This section describes a search among 10 crystals of three elements for a formation energy of -1.1475 eV/atom, with a tolerance of 0.0800 eV/atom. Calculations are performed with PBEsol in GPAW, one candidate at a time. For all candidates, the mean atomic mass is available in advance, as listed below.

| candidate | mean atomic mass (u) |
|---|---|
| FeCoPt2 (Pmmm) | 126.2 |
| TiAl3O6 (R3) | 22.5 |
| AlCo2Cu (P4/mmm) | 52.1 |
| YVRu2 (P4/mmm) | 85.5 |
| Rb2SeBr6 (Fm-3m) | 81.0 |
| NiAuPd2 (P3m1) | 117.1 |
| PdSnBr6 (R-3) | 88.1 |
| BaSnO2 (P2_1/c) | 72.0 |
| Na2PF (P3) | 24.0 |
| MnNiPd2 (Pmm2) | 81.6 |

Candidates are selected using a trend found in earlier results for crystals of three elements: those with a higher mean atomic mass mostly have a higher formation energy.

The search starts with MnNiPd2, which gives -0.0237 eV/atom. The last result exceeds the target. A candidate with a lower mean atomic mass is therefore calculated: Na2PF (24.0 u), which yields -1.1990 eV/atom. This is within the tolerance around the target of -1.1475 eV/atom, so this crystal is the one sought. The search is ended after two runs.